We seek the biaxial strain in the (001) plane at which Ba3ZrSn2O9 (P4/mmm) has a mean nearest-neighbour distance of 2.252 Å, to within 0.001 Å, and we use PBE in VASP to find it. We can run the calculation only at -1.2, 0, +1.2 and +2.4 %.

We begin at 0 % and obtain 2.263 Å. The value so far is too high. Since stretching a crystal usually moves its atoms apart, the next run moves to -1.2 %, which gives 2.252 Å. At -1.2 % the result, 2.252 Å, matches 2.252 Å within the tolerance. This ends the search.